Which of 8 crystals that contain tantalum has a mean nearest-neighbour distance of 2.00 Å, within 0.02 Å? The mean nearest-neighbour distance is calculated with PBE in SIESTA, one candidate at a time. For all candidates, the mean atomic mass is known in advance. It is given below.

```json
[
  {"candidate": "TaNbV2O10", "structure": "Pm", "mean atomic mass (u)": 38.27},
  {"candidate": "TaWMoAs3", "structure": "P3m1", "mean atomic mass (u)": 114.25},
  {"candidate": "TaNb2VSi4", "structure": "Pmm2", "mean atomic mass (u)": 66.26},
  {"candidate": "TiTa2V5C4", "structure": "P3m1", "mean atomic mass (u)": 59.38},
  {"candidate": "Ta2WMoP4", "structure": "Pm", "mean atomic mass (u)": 95.70},
  {"candidate": "TiTa3O8", "structure": "P2/m", "mean atomic mass (u)": 59.89},
  {"candidate": "TiTaAl3Co", "structure": "Amm2", "mean atomic mass (u)": 61.45},
  {"candidate": "TaVO4", "structure": "I-4m2", "mean atomic mass (u)": 49.31}
]
```

Earlier work on crystals that contain tantalum shows a trend. A higher mean atomic mass mostly comes with a larger mean nearest-neighbour distance. The next candidate is chosen with this in mind.

First comes TiTaAl3Co. Its result is 2.70 Å. Since the result is too high, TaNbV2O10 comes next. Its mean atomic mass of 38.27 u is lower. The calculation gives 1.79 Å. By a straight line through the last two results, the target needs a mean atomic mass of about 43.62 u. We pick TaVO4, whose mean atomic mass of 49.31 u is closest. It gives 1.99 Å. The crystal matches the target within the tolerance. The search ends.